This search looks for the biaxial strain in the (001) plane at which Ta3N5 (Imm2) reaches an in-plane stress of 6.903 GPa, within 2.000 GPa. I ran the calculations with LDA in VASP. My runs are restricted to a fixed set of settings, namely -3, -1.5, +1.5 and +3 %.

The first run, at +3 %, gave 15.081 GPa. So far the result is too high. It is known that more stretching needs more tensile stress. On that basis I continued with +1.5 %, which gave 8.066 GPa. The result lies within the tolerance of the target, so no further runs are needed.